Among 12 crystals of space group Cmmm, one is sought whose effective electron mass equals 0.24 mₑ to within 0.02 mₑ. Candidates are calculated one by one with PBE in GPAW. Prior to the calculations, each structure was relaxed using PBEsol. The table lists the band gap of each candidate, taken from earlier calculations.

```
candidate    band gap (eV)
Cs2Pb2I3Br3          1.324
BaSr2Ti3O9           1.867
NbAsO4               0.354
BaCa2Ti3O9           1.871
YNbO4                2.342
Rb2Sn2BrCl5          0.664
TlAsI4               0.315
Si3CO8               2.113
NbBiO4               1.340
TlSbI4               0.508
ZrGeO4               1.430
NbInO4               2.098
```

Among crystals of space group Cmmm, a larger band gap has mostly gone with a larger effective electron mass in earlier results. The choice of candidates follows this.

NbBiO4 is calculated first and gives an effective electron mass of 0.54 mₑ. Since the value is too high, the search moves to a smaller band gap. TlAsI4, with 0.315 eV, gives 0.24 mₑ. This is the crystal sought. The search ends after two runs.